Sought: a crystal among 13 films with (110) faces with an ionisation energy of 5.414 eV, to within 0.100 eV. Calculations use PBEsol in VASP, one candidate after another. The table lists the band gap for each candidate, taken from earlier calculations.

| candidate | crystal structure | film | band gap (eV) |
|---|---|---|---|
| AlAs(110) | zinc blende | 10.0 Å | 0.69 |
| Rb2SiF6(110) | Fm-3m | 5.9 Å | 6.68 |
| InAs(110) | zinc blende | 4.3 Å | 1.50 |
| Zn2CuGeO4(110) | – | 8 Å, Ge at the surface | 0.37 |
| InSb(110) | zinc blende | 4.6 Å | 1.03 |
| Pb5TeS4(110) | I4/m | 13.4 Å | 0.79 |
| TaNO(110) | P2_1/c | 10.5 Å | 1.71 |
| Al3P2N(110) | – | 12 Å, N at the surface | 0.55 |
| HfTiO4(110) | C2/m | 7.2 Å | 3.48 |
| Sc3Ga2N5(110) | I4/mmm | 6.6 Å | 0.80 |
| ZnS(110) | zinc blende | 15.1 Å | 2.29 |
| PbSe(110) | rock salt | 17.5 Å | 0.62 |
| Sc3Al2N5(110) | I4/mmm | 8.7 Å | 0.82 |

Among films with (110) faces, a larger band gap mostly goes with a higher ionisation energy, according to earlier results. The choice of candidate follows this.

The search starts with Rb2SiF6(110), which gives 8.034 eV.

The result is too high. Next is HfTiO4(110), whose band gap is smaller at 3.48 eV, and it gives 7.450 eV.

Too high, so the search moves to a smaller band gap. AlAs(110), at 0.69 eV, gives 5.355 eV.

Its result matches the target of 5.414 eV within the tolerance, and the search stops after three runs.